Which share of F replaced by Br brings the density of NaF (rock salt) to 2.79 g/cm³, give or take 0.02 g/cm³? The calculations below, done with PBE in Quantum ESPRESSO 7.5, settle it. Keep in mind that calculations could only be done for 0, 25, 50, 75 and 100 %.

I began at 25 % and got 2.67 g/cm³.
That is too low, and one run doesn't show which way to go, so the second run is at 75 %. It gives 2.93 g/cm³.
Linearly, the last two runs point to about 48 %. I used 50 %, the nearest setting, and got 2.78 g/cm³.
That is within tolerance of the target, so the search stops here.

If you want to check the numbers, every run is in the table below, in the order of the steps above.

```
share replaced (%),density (g/cm³)
25,2.67
75,2.93
50,2.78
```